## A target band gap sought across crystals of three elements

The question considered is which of 13 crystals of three elements reaches a band gap of 3.3 eV, with a tolerance of 0.2 eV. The band gap is computed candidate by candidate, with GLLB-SC in GPAW 26.7.0. The crystal structures were relaxed beforehand with PBEsol.

For every candidate, the mean atomic mass is available in advance, as shown here.

```
candidate         structure  mean atomic mass (u)
ScTaO4                 P2/c                  48.3
LiNO3                  R-3c                  13.8
CsPbCl3    cubic perovskite                  89.3
MgZnO2               P4/mmm                  30.4
NaAgO                I4/mmm                  49.0
Pb2SeS                 P3m1                 131.4
AlIn3Sb4              P-4m2                 107.3
SiGeO4                   C2                  27.5
TaNbO5               P2_1/m                  50.6
HfSnO4                 R-3m                  60.2
In2CdSe4              I-42m                  94.0
Al2AsP                P-4m2                  40.0
AlGa5P6                  Cm                  46.8
```

Earlier results for crystals of three elements show that those with a higher mean atomic mass mostly have a smaller band gap. This guides the choice of the next candidate.

The first candidate is AlIn3Sb4, with a band gap of 0.5 eV. Since the result is below target, HfSnO4 is chosen for its lower mean atomic mass of 60.2 u. It gives 4.3 eV. The value is above the target. Next comes a crystal with a higher mean atomic mass: CsPbCl3, at 89.3 u. Its result is 3.3 eV. This crystal is the one that was sought, and the search ends here.